The aim is to identify the biaxial strain in its plane for which the minimum direct gap of GeSn3Se7S (single layer) equals 0.641 eV to within 0.005 eV. This is addressed by calculations with VASP at the PBE level. The set of settings for which runs are possible is limited to -1, 0, +1 and +2 %.

The first calculation, at 0 %, gives 0.573 eV. The result falls short of the target. The direction of change cannot be inferred from one run alone, so a second run is made at +1 %. It gives 0.608 eV. Assuming a linear dependence between the last two points, the target would be reached at about +1.9 %. At +2 %, the nearest setting available, 0.638 eV is obtained. This result meets the target within the tolerance. The search was accordingly concluded, three runs having been made in all.